It is to be found which of 12 crystals of four elements reaches a formation energy of −0.957 eV/atom to within 0.100 eV/atom. For this, PBE calculations in GPAW 26.7.0 are run on one candidate at a time. Earlier calculations provide the mean nearest-neighbour distance of every candidate, as shown below.

```
candidate	structure	mean nearest-neighbour distance (Å)
MnInNiSn	F-43m	2.873
AlInCu2O4	P-3m1	1.927
GeSnPb4C2	P3m1	2.465
NaHf2BiO6	P4mm	2.126
Ti2CdGeO6	R3	1.971
ZrTiSiGe	Pm	2.596
WMoSi3Ge	Amm2	2.624
AlCo2Ag2As	P3m1	2.439
Si2Ge3Sn2C	Fmm2	2.224
BaSrTi2O6	R3m	2.058
ZrHfCoP	Pm	2.484
Ba8Bi2AsP	Amm2	3.444
```

Earlier results for crystals of four elements show that those with a larger mean nearest-neighbour distance mostly have a higher formation energy. This trend is used to guide the choice of candidates. A first calculation was made for BaSrTi2O6, giving −3.087 eV/atom. To bring the result up, a candidate with a larger mean nearest-neighbour distance is needed. The next calculation is for MnInNiSn, with a mean nearest-neighbour distance of 2.873 Å, and gives 0.344 eV/atom. From a straight line through the last two points, the target is expected at a mean nearest-neighbour distance of about 2.564 Å. The run was made for ZrTiSiGe, whose mean nearest-neighbour distance of 2.596 Å is closest, giving −0.756 eV/atom. According to a straight line through the last two results, a mean nearest-neighbour distance of about 2.545 Å is needed. The nearest remaining candidate, ZrHfCoP (2.484 Å), gave −0.953 eV/atom. The target is reached with ZrHfCoP, whose result is −0.953 eV/atom, after four runs.